The uniaxial stress of GaInN2 (Pmc2_1) depends on the strain along [010] under uniaxial stress. Using PET-MAD-S 1.6 in UPET, we search for the setting that brings it to 3.3 GPa, within 0.3 GPa. Runs are available at -1.5, -0.75, +0.75 and +1.5 % and at no other settings.

The first run, at +0.75 %, gives 1.6 GPa. It is known that more stretching needs more tensile stress. With the present value too low, the search therefore continues with +1.5 %, and the result is 3.3 GPa. Since this is within the tolerance, the search is complete.